At what share of Cd replaced by Mg does the band gap of ZnCd4Se2S3 (Imm2) reach 3.18 eV, within 0.10 eV? Calculations with r2SCAN in VASP 6.6.1 answer the question. Runs were possible at a fixed set of values, namely 0, 37.5, 50, 87.5 and 100 %.

At 50 %, the first calculation yields 2.08 eV. The result lies below the target. A second run, at 0 %, is needed to find the direction. It yields 1.21 eV. That step moved away from the target. The next run goes to the other side, at 87.5 %. The result is 2.76 eV. The last step went the right way, but not far enough. The next run goes further, to 100 %, and gives 3.15 eV. That is within the tolerance, so the search ends here.

The table below lists every run described above, in the order in which it was made.

| share replaced (%) | band gap (eV) |
|---|---|
| 50 | 2.08 |
| 0 | 1.21 |
| 87.5 | 2.76 |
| 100 | 3.15 |